Calculations with PET-OMat-S in UPET were run on 12 crystals with the zinc-blende structure, one at a time, to find one whose density reached 5.30 g/cm³ within 0.10 g/cm³.

Before the runs, the mean atomic mass of all candidates was available, as follows.

```
candidate,mean atomic mass (u)
CaTe,83.84
AgBr,93.89
SiGe,50.36
CoSi,43.51
VSi,39.51
YSb,105.33
TiS,39.96
AgI,117.39
GaBi,139.35
CdS,72.23
CuBr,71.72
SiPb,117.64
```

Among crystals with the zinc-blende structure, a higher mean atomic mass had mostly gone with a higher density in earlier results. The search was steered by this. First candidate: TiS. Its density came out as 3.28 g/cm³. Result too low. Moved to a higher mean atomic mass with AgBr (93.89 u): 4.96 g/cm³. From a straight line through the last two points, the target lay at a mean atomic mass of about 104.80 u. YSb, at 105.33 u, was the closest match left, and it gave 4.16 g/cm³. Against the rule of thumb, the value for YSb moved further from the target. So the mean atomic mass was not the only factor, and the search continued. To bring the value up toward the target, a higher mean atomic mass was tried: GaBi, at 139.35 u, which gave 6.83 g/cm³. Fitting a straight line to the last two results pointed to a mean atomic mass of about 119.86 u. Next was SiPb, with 117.64 u, the nearest available. Result: 6.25 g/cm³. Result too high. Moved to a lower mean atomic mass with AgI (117.39 u): 5.36 g/cm³. The value fell within the tolerance, so the search ended with this crystal.